**Screening films with (100) faces for a given value of electron affinity**

Among 14 films with (100) faces, the aim is to find a crystal with an electron affinity of 1.17 eV, within 0.10 eV. The calculations use PBEsol in VASP 6.6.1 and treat one candidate at a time. Before these calculations, the structures were relaxed with PBE.

The table below collects the band gap of the candidates, as found in earlier calculations.

<table>
<tr><th>candidate</th><th>crystal structure</th><th>film</th><th>band gap (eV)</th></tr>
<tr><td>Na5I2Cl3(100)</td><td>C2/m</td><td>18.4 Å</td><td>3.450</td></tr>
<tr><td>KClO3(100)</td><td>Pnma</td><td>13.8 Å</td><td>5.325</td></tr>
<tr><td>As2Te3(100)</td><td>C2/m</td><td>20.9 Å</td><td>0.476</td></tr>
<tr><td>LaVO4(100)</td><td>I4_1/amd</td><td>7.5 Å</td><td>3.093</td></tr>
<tr><td>AlGaO3(100)</td><td>C2/m</td><td>17.9 Å</td><td>3.009</td></tr>
<tr><td>Sr2MgB2O6(100)</td><td>C2/m</td><td>8.0 Å</td><td>3.310</td></tr>
<tr><td>SnSiO4(100)</td><td>P-42_1m</td><td>11.3 Å</td><td>1.846</td></tr>
<tr><td>AlGa2SbAs2(100)</td><td>Imm2</td><td>8.4 Å</td><td>0.677</td></tr>
<tr><td>SiO2(100)</td><td>Pna2_1</td><td>5.1 Å</td><td>5.587</td></tr>
<tr><td>B2Te5(100)</td><td>I4/m</td><td>8.0 Å</td><td>0.863</td></tr>
<tr><td>HfTiO4(100)</td><td>Pmn2_1</td><td>5.9 Å</td><td>4.059</td></tr>
<tr><td>LiSiNO(100)</td><td>Pca2_1</td><td>10.5 Å</td><td>3.523</td></tr>
<tr><td>YAl3N4(100)</td><td>C2/m</td><td>14.8 Å</td><td>1.144</td></tr>
<tr><td>Sr2RuMoO6(100)</td><td>I4/m</td><td>11.2 Å</td><td>0.151</td></tr>
</table>

Since earlier results for films with (100) faces show that those with a larger band gap mostly have a smaller electron affinity, the band gap of each candidate offered a guide to where its electron affinity would lie. The first candidate is AlGaO3(100), and its electron affinity comes out as 4.12 eV. The result is too high. Turning to a larger band gap, the next candidate is KClO3(100) (5.325 eV), which gives 1.20 eV. The crystal therefore meets the condition, and no further candidates need to be checked.